Finding a chosen volume per atom in one of the crystals that contain iodine

Goal: find among 10 crystals that contain iodine one with a volume per atom of 28.06 Å³ within 0.50 Å³. Candidates are calculated one after another using PET-MAD-S 1.6 in UPET.

Already available for all candidates: the mean atomic mass.

| candidate | structure | mean atomic mass (u) |
|---|---|---|
| BiSI | Pnma | 122.6 |
| Cd2PI | R3m | 95.7 |
| KAs4IO6 | P6/mmm | 46.8 |
| NaAgIBr | R3m | 84.4 |
| LiI | rock salt | 66.9 |
| Bi4SeS3I4 | Pm | 126.6 |
| TlCdI3 | Cmcm | 139.5 |
| KSnI3 | cubic perovskite | 107.7 |
| Cs2AuAsI6 | Fm-3m | 129.9 |
| BaIF | P4/nmm | 94.4 |

The search relies on earlier results for crystals that contain iodine. In these, the volume per atom is mostly larger where the mean atomic mass is higher. First: Bi4SeS3I4. Result: 33.16 Å³. The result is above the target. KSnI3 has a lower mean atomic mass (107.7 u) and is tried next. It gives 47.35 Å³. KSnI3 went the wrong way. So the mean atomic mass alone does not decide the result. The search continues. The next candidate, LiI, has a lower mean atomic mass of 66.9 u, chosen because the last result was too high. Its result is 26.84 Å³. That is too low. Next comes a crystal with a higher mean atomic mass: NaAgIBr, at 84.4 u. It gives 28.10 Å³. The target was 28.06 Å³. This crystal meets it. No further candidates are needed.